# Which of the crystals of three elements has the wanted effective hole mass

Problem: which of 8 crystals of three elements has an effective hole mass of 0.632 mₑ, within 0.070 mₑ? I calculate the effective hole mass with LDA in SIESTA 5.4.2, one candidate at a time. The geometries come from a prior relaxation with PBEsol. Here is the minimum direct gap of each candidate as known from earlier calculations.

| candidate | structure | minimum direct gap (eV) |
|---|---|---|
| Sc2BN3 | P6_3mc | 2.80 |
| GaIn3P4 | R3m | 0.49 |
| Zr2HfO6 | P-3m1 | 3.62 |
| AuBiO3 | Ama2 | 1.06 |
| Ga2BP3 | P3m1 | 0.93 |
| NaTlO2 | R-3m | 0.71 |
| NaLiTe | Pnma | 2.25 |
| K3Ca2Cl7 | I4/mmm | 4.72 |

I choose using a trend from earlier results for crystals of three elements: where the minimum direct gap is larger, the effective hole mass is mostly larger as well. I begin with GaIn3P4 and get an effective hole mass of 0.134 mₑ. To bring the value up I need a larger minimum direct gap, so I calculate AuBiO3 (1.06 eV) and find 0.921 mₑ. Linear estimate: a minimum direct gap of about 0.85 eV. Among the remaining crystals Ga2BP3 is closest, with 0.93 eV, and I find 0.238 mₑ. After three runs, the results and the rule that guided the search place the wanted crystal at a minimum direct gap between 0.93 eV and 1.06 eV. None of the candidates I have not yet tried has a minimum direct gap in that range, so the search ends without a match. The closest result I obtained was that of AuBiO3, at 0.921 mₑ.